We want the strain along [010] under uniaxial stress that brings the volume per atom of Sc2AlGaO6 (Cm) to 10.969 Å³. A deviation of up to 0.010 Å³ is accepted. The runs use r2SCAN, in VASP 6.6.1. Only a fixed set of settings is allowed: -3, -2, -1 and 0 %.

Run one, at 0 %, returns 11.031 Å³. The result so far is too high. Physics gives a guide here: stretching a crystal usually gives it more volume. Following it, we choose -2 % and obtain 10.899 Å³. From the last two runs, a linear estimate gives roughly -0.9 %. The closest setting we can use is -1 %. There the value is 10.966 Å³. This meets the target of 10.969 Å³. We stop here.